Using SIESTA 5.4.2 with LDA, we calculate the maximum atomic spin moment of 12 crystals that contain palladium, one at a time, looking for a value of 3.91 μB within 0.10 μB. The crystal structures had been relaxed with PBEsol before these calculations were carried out. The table below lists the density of states near the Fermi level of every candidate, taken from earlier calculations.

```
candidate           DOS within 0.2 eV of the Fermi level (states/eV per atom)
Fe4Co2NiPd (P4mm)                                                        1.00
FePd (CsCl type)                                                         1.57
Mn2NiPdSb2 (R3m)                                                         0.25
MnFe3Pd2Pt2 (Pmmm)                                                       1.22
MnFePdPt (Cmmm)                                                          1.06
Ni3Pd (Pmmn)                                                             1.94
FePdB2 (Amm2)                                                            0.45
Fe2CoNi4Pd (Pmmm)                                                        0.74
TiCu2Pd (P4/mmm)                                                         1.70
Ni3Pd (Pmmm)                                                             1.70
Mn2CoPd (P4/mmm)                                                         0.67
CoPd (R-3m)                                                              1.12
```

For crystals that contain palladium, previous calculations suggest that as the density of states near the Fermi level rises, the maximum atomic spin moment tends to fall. We choose the next candidate on that basis.

1. Our first candidate, Fe2CoNi4Pd, gives 2.85 μB.
2. To bring the value up, we pick a crystal with a lower density of states near the Fermi level: Mn2NiPdSb2, at 0.25 states/eV per atom. This gives 3.91 μB.

The target of 3.91 μB is met within the tolerance, so this is the crystal we wanted.